The question was which of 11 crystals of three elements has a formation energy of -2.844 eV/atom, within 0.100 eV/atom. I calculated the formation energy one candidate at a time with r2SCAN in VASP. I have listed the mean nearest-neighbour distance for every candidate below, as known from earlier calculations.

| candidate | structure | mean nearest-neighbour distance (Å) |
|---|---|---|
| Sr2In2O5 | Ima2 | 2.17 |
| TiZnN2 | P3m1 | 1.98 |
| Sr4H7F | P-43m | 2.53 |
| Co2NiSi6 | I4/mmm | 2.29 |
| Ca4AlBi | P4mm | 3.22 |
| ZrTi3Si4 | Cmc2_1 | 2.50 |
| InCuTe2 | R3m | 2.64 |
| PdPtSn8 | C222 | 2.80 |
| LiInTe2 | R3m | 2.73 |
| CaMg3F8 | Pm-3m | 2.17 |
| AlPO4 | Pnma | 1.57 |

For crystals of three elements, previous results suggest that the mean nearest-neighbour distance and the formation energy mostly rise together. Candidates with a larger mean nearest-neighbour distance should therefore have a higher formation energy, and I chose on that basis.

The first candidate was Co2NiSi6, and its formation energy came out as -0.430 eV/atom. To bring the value down, I chose TiZnN2, with a smaller mean nearest-neighbour distance of 1.98 Å, and it gave -1.059 eV/atom. With the result too high, AlPO4 came next because of its smaller mean nearest-neighbour distance (1.57 Å). It gave -2.862 eV/atom. That matches the target of -2.844 eV/atom, so the search among the crystals ended here after three runs.